**The formation energy of crystals that contain indium: a search for a target value**

Among 11 crystals that contain indium, we look for a formation energy of −0.9660 eV/atom. Anything within 0.0700 eV/atom will do. The formation energy comes from PBE calculations in Quantum ESPRESSO 7.5, done for one candidate after another. The table below lists the volume per atom for each candidate. These values come from earlier calculations.

| candidate | volume per atom (Å³) |
|---|---|
| AlGa2InSb4 (R3m) | 31.7 |
| AlInO3 (cubic perovskite) | 10.3 |
| Ga2InSb3 (P3m1) | 32.1 |
| La2GaInO6 (R-3) | 13.3 |
| Sc6InN7 (R-3m) | 11.7 |
| Li2InAg (F-43m) | 17.7 |
| In2AsN (Pmn2_1) | 21.7 |
| InHg (R-3m) | 27.2 |
| AlIn5N6 (P31m) | 15.0 |
| YSc2In2N5 (R3m) | 12.7 |
| ZrInCN (P4/mmm) | 13.2 |

We can use a trend seen in crystals that contain indium. Those with a larger volume per atom mostly have a higher formation energy.

First up: In2AsN. We get a formation energy of 0.0951 eV/atom. Too high, so the next pick has a smaller volume per atom. That is Sc6InN7, at 11.7 Å³, and it comes out at −1.5926 eV/atom. Draw a straight line through the last two results. It puts the target at a volume per atom of about 15.4 Å³. Of the candidates left, AlIn5N6 comes nearest, at 15.0 Å³. It gives −0.1336 eV/atom. From a straight line through the last two results, we expect the target near a volume per atom of 13.1 Å³. Among those left, ZrInCN is nearest, with 13.2 Å³. There we get −0.1211 eV/atom. ZrInCN did not behave as the rule of thumb predicts. Its result lies further from the target. So more than the volume per atom is at play. On to the next step. Since the value exceeds the target, the next candidate should have a smaller volume per atom. This is YSc2In2N5, at 12.7 Å³, which yields −0.9536 eV/atom. So this is the crystal that matches the target of −0.9660 eV/atom. The search ends.